On the choice of share of Ga replaced by In for a specified lattice parameter c in Al2Ga3Sb4As (Imm2)

For Al2Ga3Sb4As (Imm2), the share of Ga replaced by In is sought at which the lattice parameter c equals 31.042 Å within a tolerance of 0.060 Å. The calculations use PBEsol in the unnamed code. At settings other than 0, 33.3, 66.7, 83.3 and 100 %, no runs could be done.

At 66.7 %, the first calculation yields 30.809 Å. The value lies below the target. To establish the direction of change, a further run is made at 0 %, which yields 30.057 Å.

By a linear estimate based on the last two runs, the target lies at about 87 %. The next run is therefore at 83.3 %, with the result 31.052 Å. The deviation from the target is now within the tolerance, and the search is concluded.